**Adjustment of pressure to set the band gap of GaAs (zinc blende)**

Calculations with r2SCAN in GPAW were used to find the pressure giving GaAs (zinc blende) a band gap of 1.16 eV, within 0.03 eV. No runs were possible between or beyond the listed settings, which were 0, 2, 4 and 8 GPa.

The search began at 0 GPa, which gave 0.96 eV. With the first run already at the end of the available settings and its result too low, only one side was left to search. The run at 4 GPa followed and gave 1.37 eV. A linear estimate from the last two runs put the target at about 2.0 GPa. The run was made at 2 GPa, the nearest available, and gave 1.17 eV. With this the target was reached within the tolerance. The search took three runs in total.